This search looks for the share of Co replaced by Ge giving Co (hcp) a lattice parameter a of 2.5024 Å, with a tolerance of 0.0004 Å. Each run is a MACE-MPA-0 calculation in MACE 0.3.16. Runs can only be done at 0, 2.78, 4.17 and 6.25 %. Nothing in between is available.

Starting at 6.25 %, the result is 2.5079 Å. Value too high on the first run, at the limit of the range. With only one side left to try, 2.78 % is the obvious next step. It returns 2.5015 Å. The target lies between the results at 2.78 % and 6.25 %, so the next run is at 4.17 %, between the two. It gives 2.5037 Å. No setting hits the target. 2.78 % and 4.17 % are neighbours and 2.5024 Å lies between their results, but neither is within the tolerance. Closest is 2.78 % at 2.5015 Å. A straight line between the two reaches 2.5024 Å at about 3.3 %.